For NbPSe (Immm), we look for the share of Se replaced by S at which the density comes to 6.5 g/cm³, allowing 0.1 g/cm³ either way. We use PET-MAD-S 1.6 in UPET for each calculation. For this question, the runs are limited to 0, 25, 50, 75 and 100 %. Other settings cannot be computed here.

The calculation at 75 % comes first and gives 5.6 g/cm³.

That is too low, and one run alone does not tell us which way to go, so we make a second run at 25 %. It gives 6.2 g/cm³.

The linear estimate from the last two runs is about 0 %. The closest setting we can use is 0 %, which gives 6.5 g/cm³.

That is close enough to the target of 6.5 g/cm³, so the search stops here after three runs.